**The bulk modulus of crystals that contain potassium: a search for a set value**

Which of 14 crystals that contain potassium has a bulk modulus of 15.40 GPa, within 1.00 GPa? We calculate the bulk modulus for one candidate at a time, with PET-MAD-S 1.6 in UPET 0.3.1. We already have the mean nearest-neighbour distance for all candidates from earlier calculations. They are listed below.

```
candidate            structure  mean nearest-neighbour distance (Å)
KPtF3         cubic perovskite                                 2.34
KPbIBrCl                  Pmmm                                 3.16
K2Ge2SbP                  P3m1                                 2.84
K2Na3Br5                I4/mmm                                 2.98
K2ZnCl2F2               I4/mmm                                 2.25
KGaF4                    I-4m2                                 1.94
K4SbP2                    Cmcm                                 3.02
KYS2                      R-3m                                 2.87
K2Na3I5                 I4/mmm                                 3.22
KLi3Tl2I3Br3                Cm                                 3.00
K2Mg2SbP                  P3m1                                 2.90
K3Li3AsP                   R3m                                 2.79
K5BaSrSb3                I-4m2                                 3.58
K2AgF4                  I4/mmm                                 2.28
```

Earlier results hold a useful hint for crystals that contain potassium. Those with a larger mean nearest-neighbour distance tend to have a lower bulk modulus. So the mean nearest-neighbour distance guides the search.

The search begins with KYS2, which gives 46.24 GPa. This lies above the target. So we move to a larger mean nearest-neighbour distance. K5BaSrSb3 has 3.58 Å and gives 16.33 GPa. The result is close enough to 15.40 GPa, and the search stops here.